The aim was to find the pressure for which the density of InAg7O4 (C2/m) equals 7.32 g/cm³ to within 0.10 g/cm³. To this end, PBE calculations were run with VASP 6.6.1. No runs can be carried out except at 0, 5, 10 and 20 GPa.

A first calculation was made at 0 GPa, yielding 6.70 g/cm³. A value that is too low has been obtained up to this point. Since pressure raises the density, the setting 10 GPa is selected next, and the result is 7.99 g/cm³. A linear estimate from the two most recent runs gives about 4.8 GPa. Since 5 GPa is the nearest available setting, it was used. The result was 7.36 g/cm³. This lies within the tolerance, and the search is ended.

The runs are summarized below in chronological order.

```
pressure (GPa),density (g/cm³)
0,6.70
10,7.99
5,7.36
```